This memo reports a search among 13 crystals of space group P3m1 that contain sulfur for one with a band gap of 3.262 eV, to within 0.100 eV. Candidates are calculated one after another with PBE0 using PySCF 2.15.1. All geometries come from an earlier relaxation with PBEsol.

Known values of mean atomic mass for all candidates are given in the following table.

| candidate | mean atomic mass (u) |
|---|---|
| Zn3TeS2 | 65 |
| Cd4TeSeS2 | 90 |
| Cd2TeS | 96 |
| ZnCdHgS3 | 79 |
| LiAlS2 | 25 |
| AlAgS2 | 50 |
| CdHgTeS | 118 |
| In2CS | 68 |
| Pb2TeS | 144 |
| Cd3TeS2 | 88 |
| LiGaS2 | 35 |
| Hg3TeS2 | 132 |
| ZnHgTeS | 106 |

For crystals of space group P3m1 that contain sulfur, earlier results link a higher mean atomic mass to a smaller band gap in most cases. The choice of candidates follows that trend.

A first calculation for LiGaS2 returns 2.367 eV.

Since the result falls short, LiAlS2 is chosen for its lower mean atomic mass of 25 u. Result: 3.256 eV.

The crystal meets the requirement, so no further candidates are checked. Total: two runs.